### Tuning the strain normal to the plane of NaH (rock salt) through the biaxial strain in the (001) plane

It is to be determined at which biaxial strain in the (001) plane a strain normal to the plane of 0.39 % ± 0.05 % is obtained for NaH (rock salt). SCAN calculations are run in GPAW 26.7.0 for this. The runs are restricted to -1, -0.5, +0.5 and +1 %.

The first run is made at +1 %, and -0.48 % is obtained. Because a crystal that is stretched in a plane usually gets thinner across it, a value that is too low indicates on which side the next setting should lie. The setting +0.5 % was taken and yielded -0.24 %. From a straight line through the last two results, the target is expected near -0.81 %. The run is made at -1 % and gives 0.49 %. With the target between the values at -1 % and +0.5 %, -0.5 % is chosen. This yields 0.24 %. Since no setting lies between -1 % and -0.5 %, and neither of their results is within the tolerance of the target, the search stops here. The target of 0.39 % is bracketed by the two results. The closest result is 0.49 %, at -1 %, and a straight-line estimate gives about -0.80 % for 0.39 %.

The runs are summarised below in the order in which they were made.

| strain (%) | normal strain (%) |
|---|---|
| 1 | -0.48 |
| 0.5 | -0.24 |
| -1 | 0.49 |
| -0.5 | 0.24 |